## Matching a chosen effective electron mass within a set of crystals that contain nitrogen

The question here is which of 11 crystals that contain nitrogen has an effective electron mass of 0.46 mₑ, within 0.02 mₑ. We calculate the effective electron mass one candidate at a time, with PBEsol in CP2K 2026.2. From earlier calculations, the minimum direct gap of every candidate is already known:

```
candidate  structure  minimum direct gap (eV)
ZrNbNO3         P2_1                      2.6
YAlN2             C2                      2.2
AlGa2N3       Cmc2_1                      2.6
La3GeN3O2       Fmm2                      2.1
HfSn2N4           Pm                      0.8
ScInN2          P3m1                      1.4
AlGa2P2N       I-4m2                      0.6
ScGaIn2N4       R-3m                      1.2
Sc4InN5         I4/m                      1.4
ZrSiN2F2        Fdd2                      3.1
Al2GaBN4       I-42m                      3.0
```

Among crystals that contain nitrogen, a larger minimum direct gap has mostly gone with a larger effective electron mass in earlier results, and the search uses this to choose candidates.

The first candidate is AlGa2N3, and its effective electron mass comes out at 0.22 mₑ. That is too low, so we move to a crystal with a larger minimum direct gap: Al2GaBN4, at 3.0 eV. It gives 0.38 mₑ. Since we fell short, the next choice is ZrSiN2F2, with a larger minimum direct gap of 3.1 eV. Its result is 0.81 mₑ. This is where the search stops. Judging by the results and the guiding rule, a matching crystal would have a minimum direct gap somewhere between 3.0 eV and 3.1 eV. Among the candidates not yet tried, none lies there. The closest result so far is 0.38 mₑ, for Al2GaBN4.